Finding the biaxial strain in the (001) plane that gives GaBP2 (P-4m2) a desired density

To find out which biaxial strain in the (001) plane gives GaBP2 (P-4m2) a density of 3.672 g/cm³, within 0.007 g/cm³, we carry out a series of AM05 calculations in VASP. Calculations are available only at the following settings: 0, +1, +2 and +3 %.

A first calculation at 0 % yields 3.824 g/cm³.

The value so far is too high. Since stretching a crystal usually lowers its density, the next setting to try is +2 %, which gives 3.723 g/cm³.

Drawing a straight line through the two most recent results, the target lies at roughly +3.0 %. At the nearest setting, +3 %, the result is 3.675 g/cm³.

This is close enough to 3.672 g/cm³ to end the search, which took three runs in total.

It is useful to see these runs side by side, so the table below repeats each of them in the order in which it was made.

```
strain (%)  density (g/cm³)
0                     3.824
2                     3.723
3                     3.675
```